## Which of the crystals that contain indium has the wanted maximum zone-centre phonon frequency without LO shift

I want to find, among 10 crystals that contain indium, one with a maximum zone-centre phonon frequency without LO shift of 308.9 cm⁻¹ within 20.0 cm⁻¹. Each candidate is calculated separately with PET-MAD-S 1.6 in UPET. For each candidate I already know the bulk modulus from earlier calculations:

\begin{tabular}{lr}
\hline
candidate & bulk modulus (GPa) \\
\hline
Ga3InSb2N2 (R3m) & 72 \\
Al2In2BiAs3 (Pm) & 55 \\
InTlPN (R3m) & 81 \\
AlInBiAs (Pmm2) & 50 \\
AlInBi2 (Pmmm) & 50 \\
InCuAuSn (P3m1) & 80 \\
GaInSbP (Pmm2) & 55 \\
In5As2P2N (R3m) & 67 \\
Ga2InB2As5 (I-4m2) & 82 \\
In2SbP (P4/mmm) & 65 \\
\hline
\end{tabular}

Among crystals that contain indium, a higher bulk modulus has mostly gone with a higher maximum zone-centre phonon frequency without LO shift in earlier results, and this guides my choice.

I start with Ga2InB2As5, whose maximum zone-centre phonon frequency without LO shift comes out as 588.7 cm⁻¹. The result is above the target. Next I try Al2In2BiAs3, whose bulk modulus is lower (55 GPa), and obtain 349.2 cm⁻¹. To bring the value down I need a lower bulk modulus, so I calculate AlInBiAs (50 GPa) and find 313.3 cm⁻¹. That matches the target of 308.9 cm⁻¹ within the tolerance, so I stop here.